## Search over pressure for a target lattice parameter c in TaVO5 (Pm)

This section describes a search for the pressure that brings the lattice parameter c of TaVO5 (Pm) to 6.0377 Å, within a tolerance of 0.0200 Å. All runs used LDA in VASP 6.6.1. Only the settings 0, 3, 6 and 9 GPa are accessible in these calculations.

At 0 GPa, the first calculation yields 6.2921 Å.

At this point the value is too high. It is known that pressure usually shortens the lattice parameters. Following this, we chose 3 GPa, which gives 6.1859 Å.

Fitting a straight line to the last two points gives an estimate of about 7.2 GPa. The next run is at the nearest available setting, 6 GPa, and gives 6.0319 Å.

That result lies within the tolerance, so the search stops after three runs.